A target shear modulus among crystals of space group R-3m

The target is a shear modulus of 75.4 GPa, with a tolerance of 2.0 GPa, among 11 crystals of space group R-3m. Each candidate is calculated in turn with PET-OMAD-S in UPET. For each candidate, the mean nearest-neighbour distance is already known from earlier calculations:

\begin{tabular}{lr}
\hline
candidate & mean nearest-neighbour distance (Å) \\
\hline
RbBiS2 & 2.95 \\
GaInSe2 & 2.82 \\
CsLuS2 & 2.88 \\
NiCu & 2.47 \\
Sr2IN & 2.83 \\
TiSnN2 & 2.21 \\
TiMo2B6 & 1.95 \\
CsBiS2 & 2.99 \\
CsBiTe2 & 3.30 \\
KBiS2 & 2.92 \\
Ca4Li2PbBi & 3.26 \\
\hline
\end{tabular}

Among crystals of space group R-3m, a larger mean nearest-neighbour distance has mostly gone with a lower shear modulus in earlier results, and the search uses this as a guide. Starting with Sr2IN, the calculation gives 26.4 GPa. The result falls short of the target. Moving to a smaller mean nearest-neighbour distance, the next candidate is NiCu (2.47 Å), which gives 75.8 GPa. This crystal is the one that was looked for, found after two runs.